At which strain along a shortest lattice vector under uniaxial stress does the band gap of WMo3S8 (single layer) reach 1.359 eV, within 0.020 eV? This was determined by r2SCAN calculations in VASP 6.6.1. Results can be obtained at 0, +1.5, +3 and +4.5 %, but not at intermediate or further settings.

The first run, at 0 %, gives 1.724 eV. With the first run at the outermost setting and its value too high, only settings on the opposite side are left to consider. The next run, at +3 %, gives 1.464 eV. From a linear estimate based on the last two runs, about +4.2 % is expected to give the target. The calculation is therefore run at +4.5 % and returns 1.347 eV. This result is close enough to the target, within the stated tolerance, and the search ends at this point.

The following table gives all runs described above, in the order in which they were made.

```
strain (%)  band gap (eV)
0                   1.724
3                   1.464
4.5                 1.347
```